Which biaxial strain in the (0001) plane gives B2PN (R3m) the wanted band gap

The question is at which biaxial strain in the (0001) plane the band gap of B2PN (R3m) reaches 0.61 eV, within 0.03 eV. I answered it with PBE calculations in Quantum ESPRESSO. The available settings for runs are -2, -1, 0, +1 and +2 %, and no others.

Starting at 0 % gives 0.34 eV. That is too low, and one run does not show which way to go, so the second run is at -2 %. It gives 0.00 eV.

A linear estimate through the last two runs gives about +1.6 %. +2 % is the nearest setting there, with 0.62 eV. That is within the tolerance of the target, so the search ends here.